We want the biaxial strain in the (001) plane at which BPO4 (I-4) has a volume per atom of 10.549 Å³, give or take 0.020 Å³. I used PBE in VASP to find it. The settings available to me are -3, -2, -1 and 0 %, and nothing in between.

Starting at −1 %, I got 10.863 Å³. Right now the value is too high. Since stretching a crystal usually gives it more volume, I moved to −3 %. The value there is 10.546 Å³.

That result meets the target within the tolerance. No further runs are needed. An interpolation between the runs places exactly 10.549 Å³ near −2.98 %.